The goal is a volume per atom of 17.833 Å³ for W2SeS3 (Cm), within 0.008 Å³. We vary the strain along [010] under uniaxial stress and calculate each setting with PBE+D3(BJ) in GPAW 26.7.0. The workflow accepts only -1.5, -1, -0.5 and 0 % as settings, so the answer has to come from this list.

Starting at 0 %, we obtain 17.995 Å³.
With the value too high, we turn to -1 %, because stretching a crystal usually gives it more volume. This run gives 17.887 Å³.
The linear estimate from the last two runs points to about -1.50 %, so we run the nearest setting, -1.5 %, and get 17.832 Å³.
The result falls within the tolerance, and we stop after three runs.